Screening crystals that contain zinc by effective electron mass

This search runs through 13 crystals that contain zinc, one calculation at a time, until one has an effective electron mass of 0.347 mₑ, within 0.010 mₑ. All calculations use r2SCAN in GPAW.

Here is the band gap for each candidate, as found in earlier calculations.

```json
[
  {"candidate": "ZnCdSn4O10 (Amm2)", "band gap (eV)": 1.3},
  {"candidate": "ZnS (P3m1)", "band gap (eV)": 2.7},
  {"candidate": "CaZn2As2 (P-3m1)", "band gap (eV)": 0.9},
  {"candidate": "ZnCdO2 (P-4m2)", "band gap (eV)": 0.3},
  {"candidate": "Mg2ZnO3 (P-3m1)", "band gap (eV)": 3.9},
  {"candidate": "Zn4TeSe3 (P-43m)", "band gap (eV)": 1.6},
  {"candidate": "Mg2Zn2Cd4Te5Se3 (Pm)", "band gap (eV)": 1.2},
  {"candidate": "Zn3Cd3TeS5 (P3m1)", "band gap (eV)": 0.7},
  {"candidate": "Mg5ZnAl4N8 (P1)", "band gap (eV)": 3.1},
  {"candidate": "ZnCdHgTe3 (Imm2)", "band gap (eV)": 0.7},
  {"candidate": "ZnSiO3 (Cm)", "band gap (eV)": 1.4},
  {"candidate": "ZnCd3Te3S (Amm2)", "band gap (eV)": 0.4},
  {"candidate": "ZnGe3O7 (C2)", "band gap (eV)": 3.0}
]
```

For crystals that contain zinc, earlier results suggest a useful rule: where the band gap is larger, the effective electron mass is mostly larger too. This helps decide which candidate to try.

For Zn3Cd3TeS5, tried first, the effective electron mass is 0.157 mₑ. Since the value falls short, the search moves to ZnGe3O7, whose band gap of 3.0 eV is larger. It gives 0.280 mₑ. This is too low, so the next candidate should have a larger band gap: Mg2ZnO3, with 3.9 eV. It gives 0.341 mₑ. This is close enough to the target of 0.347 mₑ, so this crystal is the one the search was looking for, found after three runs.